Screening crystals of space group Cmm2 for a target mean nearest-neighbour distance

To find a mean nearest-neighbour distance of 1.84 Å, within 0.03 Å, among 14 crystals of space group Cmm2, we calculate the mean nearest-neighbour distance of single candidates in turn, with r2SCAN in the unnamed code. For every candidate the mean atomic mass is known beforehand, and we list it below.

| candidate | mean atomic mass (u) |
|---|---|
| Si5Sn2C | 49 |
| SiGePb2O8 | 54 |
| Ba3ZrTi2O9 | 50 |
| ZrSiGe2O8 | 33 |
| Cu2Ag2SO | 65 |
| WSiGe2O8 | 40 |
| Nb2VWO8 | 46 |
| Zr2TiGeO8 | 36 |
| Y2Al3In3N8 | 45 |
| KEuCu5Pd5 | 87 |
| Si5GeSn2 | 56 |
| SrZrAg2Te4 | 113 |
| Si5Sn2Pb | 73 |
| Al2In2AsP3 | 56 |

We let earlier results for crystals of space group Cmm2 guide the choice. In those, a higher mean atomic mass mostly came with a larger mean nearest-neighbour distance. Starting with SiGePb2O8, we obtain 1.89 Å. The result is above the target. We therefore try Ba3ZrTi2O9, with a lower mean atomic mass of 50 u, and obtain 2.11 Å. For Ba3ZrTi2O9, the result went the wrong way despite the rule of thumb. Clearly the mean atomic mass does not decide everything, and the search goes on. Since we are above the target, we choose a crystal with a lower mean atomic mass. ZrSiGe2O8, at 33 u, gives 1.85 Å. That is close enough to the target of 1.84 Å, so this crystal is our answer.